In this example we ask which of 9 crystals of space group R3m that contain sulfur has an elastic constant C12 of 44 GPa, within 1 GPa. The elastic constant C12 is calculated for one candidate at a time, using SevenNet-0 in SevenNet.

Earlier calculations have already given the volume per atom of every candidate. These values are collected in the following table.

\begin{tabular}{lr}
\hline
candidate & volume per atom (Å³) \\
\hline
CaMnS2 & 26.6 \\
MgZn4S5 & 20.8 \\
In4CdSb4S & 34.6 \\
BaPbSeS & 32.0 \\
ZrSn3TeS7 & 25.2 \\
AlGa3Cd4As4S4 & 24.7 \\
CdHgTeS & 31.4 \\
Na2Li2SeS & 21.5 \\
Zn2SeS & 21.9 \\
\hline
\end{tabular}

Among crystals of space group R3m that contain sulfur, a larger volume per atom has mostly gone together with a lower elastic constant C12 in earlier results. This helps us decide which candidate to try next.

1. Our starting candidate is Zn2SeS, whose elastic constant C12 is found to be 47 GPa.
2. This is too high, so we next choose a crystal with a larger volume per atom: ZrSn3TeS7, whose volume per atom is 25.2 Å³. It gives 20 GPa.
3. The result falls short of the target. Following the rule of thumb, we move to a smaller volume per atom and calculate AlGa3Cd4As4S4, whose volume per atom is 24.7 Å³. The result is 35 GPa.

In summary, the search closes without a result. The results so far and the guiding rule point to a volume per atom between 21.9 Å³ and 24.7 Å³, but no untried candidate lies in that range. Across three runs, the closest value was 47 GPa, obtained for Zn2SeS.